The goal: among 9 crystals that contain lead, find a degree of spin polarisation near the Fermi level of 17.69 %. Within 3.00 % is fine. The degree of spin polarisation near the Fermi level comes from r2SCAN, run in the unnamed code, candidate by candidate.

We already know the volume per atom of each candidate from earlier calculations. Here they are.

| candidate | volume per atom (Å³) |
|---|---|
| FePbO2 (Cmcm) | 16.51 |
| ZrRuPb2O6 (Fm-3m) | 13.27 |
| FeCo2Pb (Heusler) | 14.02 |
| Ba2FePbO6 (Fm-3m) | 13.86 |
| VPb2O4 (I4/mmm) | 13.52 |
| MnPbO2 (Cmcm) | 17.83 |
| TiPbN2 (P-6m2) | 15.15 |
| NbRuPb2O6 (P4/mmm) | 12.91 |
| Sr2RuPbO6 (P4/mmm) | 14.00 |

For crystals that contain lead, a larger volume per atom mostly goes with a lower degree of spin polarisation near the Fermi level. That is what earlier results show. So it guides our choice.

Start with VPb2O4. It comes out at 99.76 %.

That's above the target. We go for a larger volume per atom: FePbO2, with 16.51 Å³. Result: 17.56 %.

Good. This is the crystal we wanted.